Tuning the maximum zone-centre vibration frequency of SiC (zinc blende) through the share of Si replaced by Ge

At which share of Si replaced by Ge does the maximum zone-centre vibration frequency of SiC (zinc blende) come to 746.45 cm⁻¹, within 3.00 cm⁻¹? Calculations with PET-OMAD-S in UPET answer this. At present, the runs are limited to 0, 25, 50, 75 and 100 %.

The search opens with a run at 50 %, which gives 790.70 cm⁻¹. The value is above the target. With only one run, the direction is not yet known, so 25 % is tried next and gives 802.10 cm⁻¹.

That step moved away from the target. Going to the other side, the run at 100 % gives 744.63 cm⁻¹. With the target of 746.45 cm⁻¹ met within the tolerance, the search ends. For exactly 746.45 cm⁻¹, interpolation between the runs gives a setting of about 98.0 %.